Target: a change in volume per atom of -8.9 % within 0.4 % for Ga2B2AsN3 (Pmm2). Variable: pressure. Calculations: LDA, CP2K. Runs can be made only at 2, 4, 6 and 8 GPa.

First result, at 2 GPa, is -5.2 %. Since the first run already sat at an end of the range and came out too high, every remaining candidate lies on one side of it. Next: 6 GPa. Result: -11.4 %. By a straight line through the last two points, the target lies at about 4.4 GPa. Next run at 4 GPa, the nearest possible setting, gives -8.7 %. The result lies within the tolerance around the target -8.9 %. The search stops after three runs.